**Selection by maximum atomic spin moment among crystals that contain palladium**

The aim is to find which of 13 crystals that contain palladium has a maximum atomic spin moment of 1.696 μB, within 0.100 μB. The maximum atomic spin moment is calculated for one candidate at a time with PBEsol in GPAW.

The density of states near the Fermi level of each candidate, known from earlier calculations, is listed in the following table.

| candidate | structure | DOS within 0.2 eV of the Fermi level (states/eV per atom) |
|---|---|---|
| Co2Pd | Immm | 1.103 |
| MnCoNiPd | P4mm | 1.006 |
| Co3PdB2 | Fmm2 | 1.157 |
| VNiPd | P4/nmm | 1.016 |
| MnCoNiPd | Pmm2 | 0.890 |
| NiPd | P-3m1 | 1.945 |
| Fe6CoPd | Amm2 | 0.777 |
| FeAgPd2O4 | C2/m | 0.643 |
| MnFeNi3Pd3 | P2/m | 0.691 |
| MnPd2Ge | Heusler | 0.497 |
| MnFeNiPd | Pmm2 | 0.887 |
| Fe6NiPd | P4/mmm | 1.006 |
| MnNiPdGe | F-43m | 0.582 |

For crystals that contain palladium, a higher density of states near the Fermi level has in earlier results usually been accompanied by a smaller maximum atomic spin moment. The next candidate was selected accordingly.

The first calculation, for MnCoNiPd (Pmm2), yields a maximum atomic spin moment of 3.233 μB. The value exceeds the target. The next candidate therefore has a higher density of states near the Fermi level: Co3PdB2, at 1.157 states/eV per atom, which gives 0.941 μB. By a straight line through the last two points, the target corresponds to a density of states near the Fermi level of about 1.069 states/eV per atom. Co2Pd, with 1.103 states/eV per atom, is the closest of the remaining crystals and gives 1.790 μB. This crystal is therefore the one sought.